Selection of a crystal with a chosen electron affinity from films with (11-20) faces

The goal is a crystal with an electron affinity of 2.72 eV, within 0.07 eV, from among 15 films with (11-20) faces. Each candidate is computed separately using HSE06 in VASP. Prior to the calculations, each structure was relaxed using PBEsol.

The band gap of each candidate is known from earlier calculations and is listed below.

| candidate | crystal structure | film | band gap (eV) |
|---|---|---|---|
| GaBP2(11-20) | P3m1 | 3.5 Å | 1.99 |
| ZnS(11-20) | wurtzite | 3.8 Å | 4.32 |
| AlInO3(11-20) | R3c | 10.3 Å | 3.39 |
| GaAlN2(11-20) | P3m1 | 9.4 Å | 3.61 |
| NaS(11-20) | P6_3/mmc | 11.1 Å | 2.37 |
| Al2PN(11-20) | R3m | 3.5 Å | 3.60 |
| AlGa2As3(11-20) | P3m1 | 10.1 Å | 1.36 |
| Al4GaSb2P3(11-20) | R3m | 8.1 Å | 1.46 |
| AlH3(11-20) | R-3c | 6.6 Å | 3.36 |
| CdHgS2(11-20) | P3m1 | 4.2 Å | 2.85 |
| TiSiC2(11-20) | R3m | 4.8 Å | 0.85 |
| AlGaPN(11-20) | P3m1 | 7.0 Å | 2.03 |
| CsRbTiF6(11-20) | P3m1 | 9.1 Å | 6.53 |
| Sc2InCu3O6(11-20) | – | 10 Å, In at the surface | 2.04 |
| BN(11-20) | wurtzite | 7.6 Å | 5.43 |

For films with (11-20) faces, earlier results indicate that the electron affinity is mostly smaller where the band gap is larger. This serves as a guide. For the first candidate, CdHgS2(11-20), the calculated electron affinity is 3.60 eV. The value lies above the target. Next comes BN(11-20), which has a larger band gap, namely 5.43 eV, and gives 2.10 eV. Joining the last two results by a straight line gives a band gap of about 4.36 eV for the target. ZnS(11-20), whose band gap is 4.32 eV, is the nearest remaining choice and gives 2.68 eV. This crystal is the one sought, and the search ends.